## Finding the pressure at which LiYS2O8 (Amm2) has the lattice parameter b we want

Here is the question. At which pressure does the lattice parameter b of LiYS2O8 (Amm2) reach 6.587 Å, within 0.010 Å? We answer it with LDA calculations in VASP. There are runs at 0, 5, 10 and 15 GPa. Those are the only settings we can use.

The first run is at 0 GPa. It gives 6.709 Å. Right now we are too high. From physics, pressure usually shortens the lattice parameters. So the next run should use 10 GPa. That run gives 6.493 Å.

Draw a straight line through the last two runs. It hits the target at about 5.6 GPa. The nearest setting we can use is 5 GPa, and it gives 6.589 Å. This is close enough to 6.587 Å. We are done, after three runs.